We search for the pressure that brings the volume per atom of Mg2ZnCdS4 (P4mm) to 17.37 Å³, allowing 0.04 Å³, using PET-OMAD-S in UPET 0.3.1. The available runs cover 0, 1.5, 3 and 4.5 GPa and no other settings.

We start at 0 GPa and obtain 17.69 Å³. The current result is too high, and pressure lowers the volume per atom. The search accordingly continues with 3 GPa and obtains 17.09 Å³. Drawing a straight line through the last two points gives about 1.6 GPa. The nearest setting we can use, 1.5 GPa, yields 17.37 Å³. With this, the target is met and the search is complete.